Reaching a target mean nearest-neighbour distance in MgSiAs2 (I-42d) through the biaxial strain in the (001) plane

To find the biaxial strain in the (001) plane at which MgSiAs2 (I-42d) has a mean nearest-neighbour distance of 2.415 Å (within 0.001 Å), I ran PBEsol calculations in the unnamed code. Runs are restricted to the following settings: -3, -1.5, 0, +1.5 and +3 %.

Starting at 0 %, the result is 2.421 Å. So far the value is too high. The next setting follows from the fact that stretching a crystal usually moves its atoms apart, which points to -1.5 %. Its result is 2.415 Å. This is close enough to 2.415 Å, and the search ends after two runs.